**Films that contain sulfur screened for electron affinity**

Target: an electron affinity of 4.91 eV, within 0.10 eV. Candidates: 15 films that contain sulfur. Method: LDA in CP2K 2026.2, one candidate per run. The input structures were relaxed with r2SCAN prior to this work.

Values of band gap for each candidate, from earlier calculations, are listed below.

| candidate | crystal structure | film | band gap (eV) |
|---|---|---|---|
| Cd3SeS2(11-20) | P-3m1 | 3.9 Å | 0.9 |
| ZnCd2Se2S(100) | I-4m2 | 6.3 Å | 1.5 |
| ScTlS2(11-20) | P6_3/mmc | 9.3 Å | 1.3 |
| Cd5Se4S(100) | Immm | 3.9 Å | 1.4 |
| Zn2CdS3(110) | Cmc2_1 | 11.7 Å | 1.9 |
| Na3SbS4(001) | I-43m | 10.7 Å | 1.9 |
| Cd5Te4S(11-20) | R3m | 6.8 Å | 1.5 |
| MgCdS2(11-20) | P3m1 | 4.1 Å | 2.8 |
| Cd2SeS(11-20) | P3m1 | 4.2 Å | 2.3 |
| SnSeS(110) | Imma | 5.3 Å | 0.8 |
| Zn2CdSeS2(100) | I-4m2 | 5.9 Å | 1.7 |
| KCSN(010) | Pbcm | 6.6 Å | 4.2 |
| ZnAsS(010) | Pnma | 3.7 Å | 0.9 |
| CsCSN(100) | Pnma | 12.3 Å | 3.9 |
| Pb5Se2S3(11-20) | R-3m | 8.5 Å | 1.1 |

Earlier results for films that contain sulfur show that those with a larger band gap mostly have a smaller electron affinity. This guides the choice of candidates.

1. Starting with Na3SbS4(001), the result is 4.35 eV.
2. Since the value is below the target, ScTlS2(11-20) is chosen next for its smaller band gap of 1.3 eV. It yields 3.26 eV.
3. ScTlS2(11-20) moved the result away from the target. The band gap is evidently an incomplete guide, and the search continues. Since the value is below the target, SnSeS(110) is chosen next for its smaller band gap of 0.8 eV. It yields 4.97 eV.

With this result the target of 4.91 eV is met. This is the crystal sought.